## Finding the share of Sn replaced by Ge that gives Sn2O3 (R-3) a wanted density

At what share of Sn replaced by Ge does Sn2O3 (R-3) have a density of 4.90 g/cm³, to within 0.04 g/cm³? I find out with calculations in VASP, using r2SCAN+rVV10. Only the settings 0, 25, 50, 75 and 100 % are open to calculation.

At 50 % the result is 5.23 g/cm³. This lies too high, but from one point I cannot tell which way the setting should move. A second run at 100 % gives 4.88 g/cm³. With this value inside the tolerance, the search is complete after two runs.